### Adjusting the share of Cd replaced by Zn to set the lattice parameter a of LiCdAs (half-Heusler)

We sought the share of Cd replaced by Zn at which LiCdAs (half-Heusler) had a lattice parameter a of 5.91 Å, within 0.02 Å, and answered the question with PET-OMAD-S in UPET. No settings other than 0, 25, 50, 75 and 100 % could be used for the runs.

The value obtained in the first run, at 50 %, was 6.06 Å. As the result lay above the target and the direction was not yet known, a second run was made at 100 %. This gave 5.88 Å. Since the results at 50 % and 100 % lay on either side of the target, 75 % was chosen next, between them. The value there was 5.97 Å. Although the target of 5.91 Å lay between the results of the adjacent settings 75 % and 100 %, neither result fell within the tolerance. 100 % came closest, giving 5.88 Å. Interpolating linearly between the two results, the target would have been reached at about 92 %.